## Searching films with (001) faces for a specified ionisation energy

The task is to find which of 11 films with (001) faces has an ionisation energy of 5.469 eV, within 0.100 eV. The ionisation energy is calculated for one candidate at a time with PBE in Quantum ESPRESSO 7.5.

For each candidate, the band gap from earlier calculations is given in the following table.

| candidate | crystal structure | film | band gap (eV) |
|---|---|---|---|
| ZrGeO4(001) | I4_1/a | 5.3 Å | 3.49 |
| LuScO3(001) | – | 12 Å, O at the surface | 3.96 |
| CdSb(001) | Pbca | 13.1 Å | 0.44 |
| CsBSe3(001) | P2_1/c | 6.1 Å | 1.53 |
| Lu2Sc2SeO5(001) | – | 12 Å, Se at the surface | 0.53 |
| Ge5S2O8(001) | – | 9 Å, S at the surface | 1.48 |
| TlBr(001) | rock salt | 13.5 Å | 2.69 |
| Hf2S3O(001) | P2_1 | 6.6 Å | 1.66 |
| CdSbS2Cl(001) | Pnma | 6.4 Å | 1.19 |
| Si(001) | C2/m | 4.7 Å, H-capped | 1.84 |
| SrMgS2(001) | – | 12 Å, Mg at the surface | 1.76 |

Within films with (001) faces, earlier results associate a larger band gap mostly with a higher ionisation energy, which guides the choice.

The first calculation, for SrMgS2(001), gives 6.024 eV. The result is too high. The next candidate therefore has a smaller band gap: CdSbS2Cl(001), at 1.19 eV, which gives 5.566 eV. This lies within the tolerance, which identifies this crystal as the one sought.